The question was at which biaxial strain in the (001) plane the in-plane stress of SiSn2Pb (Pmm2) comes to 0.42 GPa, within 0.09 GPa. I answered it by calculations with PBE in ABINIT. Runs are possible only at the following settings: -1.5, -0.75, +0.75 and +1.5 %.

At +1.5 %, the first calculation gave 0.83 GPa.

It is known that more stretching needs more tensile stress. As the value was too high, the next run used +0.75 %, and the result was 0.42 GPa.

The target is therefore reached at +0.75 %, where the value is 0.42 GPa. This required two runs.